### Finding the strain along [010] under uniaxial stress that gives Ca3GeS (Imma) a chosen band gap

For Ca3GeS (Imma), the band gap depends on the strain along [010] under uniaxial stress. We look for the setting that gives 1.01 eV, within 0.01 eV, using HSE06@PBE in GPAW. A different method, r2SCAN, was used to relax the structures first. The available settings are limited to -4.5, -3, -1.5 and 0 %. Other settings cannot be computed.

The first run, at -4.5 %, gives 0.91 eV.

The opening run, at one extreme of the settings, fell short of the target. Because of this, only settings on one side are left. We try -1.5 % next and obtain 1.00 eV. This is within the tolerance of the target, so the search ends after two runs.